Goal: a band gap of 0.857 eV, within 0.050 eV, among 14 crystals that contain indium. One candidate per run, calculated with PBE+D3 in SIESTA. Structure relaxation was done separately, with PBE.

The following table gives the mean atomic mass of every candidate, known in advance.

```
candidate            mean atomic mass (u)
AlInP2 (Cm)                          50.9
AlGa2In2N5 (C222_1)                  46.6
GaIn3O6 (R3)                         51.0
AlGaIn2Se6 (Cm)                      80.0
AlIn4P5 (Imm2)                       64.1
AlGa2In2N5 (I-4m2)                   46.6
InB2P3 (R3)                          38.2
InP (wurtzite)                       72.9
In2Si2O7 (C2/m)                      36.2
ZnAlInO4 (R3m)                       38.7
Cs2InCuBr6 (I4/mmm)                  92.4
GaInAsP (P3m1)                       72.6
Zn2AlGaIn2O8 (R3m)                   41.8
AlInCdO4 (R3m)                       45.5
```

Among crystals that contain indium, earlier results show that a higher mean atomic mass mostly goes with a smaller band gap. This guides the choice of candidates.

Run 1: AlGa2In2N5 (I-4m2), giving 0.686 eV. This is too low, so the next candidate has a lower mean atomic mass: Zn2AlGaIn2O8, with 41.8 u. It gives 1.476 eV. A straight line through the last two results puts the target at a mean atomic mass of about 45.6 u. Of the remaining candidates, AlInCdO4 comes nearest (45.5 u) and gives 0.885 eV. This is the crystal being looked for. The search ends after three runs.